Among 13 crystals that contain aluminium, which one has an effective hole mass of 0.68 mₑ, within 0.04 mₑ? optB88-vdW calculations in CP2K 2026.2 are run for one candidate at a time. Relaxation of the structures was done earlier, with PBE.

The minimum direct gap of each candidate is known from earlier calculations. The table lists them.

```
candidate          minimum direct gap (eV)
Al3Ga3As5N (Pmm2)                     0.53
AlGaBN3 (P3m1)                        3.23
Al4In3As2P5 (Cm)                      1.08
LuZnAlC2 (P-4m2)                      1.10
Al6Sb2As3P (P3m1)                     0.41
Al2GaB2N5 (R3m)                       3.50
Al5AgS8 (F-43m)                       1.36
AlGaB2N4 (P3m1)                       3.71
Sc5Al3N8 (P2/m)                       0.56
Al2GaInO6 (R3)                        2.92
LuAlHgC2 (P-4m2)                      0.89
Al4PN3 (Pm)                           0.62
Al3InAs4 (R3m)                        0.77
```

For crystals that contain aluminium, minimum direct gap and effective hole mass mostly rise together: a larger minimum direct gap, a larger effective hole mass. This guides which candidate comes next.

Starting with AlGaB2N4 gives an effective hole mass of 0.81 mₑ. Above the target. A smaller minimum direct gap is needed, so AlGaBN3 comes next, with 3.23 eV. Its result is 0.63 mₑ. A straight line through the last two results puts the target at a minimum direct gap of about 3.36 eV. Of the candidates left, Al2GaB2N5 comes nearest, with 3.50 eV. It gives 0.66 mₑ. This is the crystal searched for. The search ends.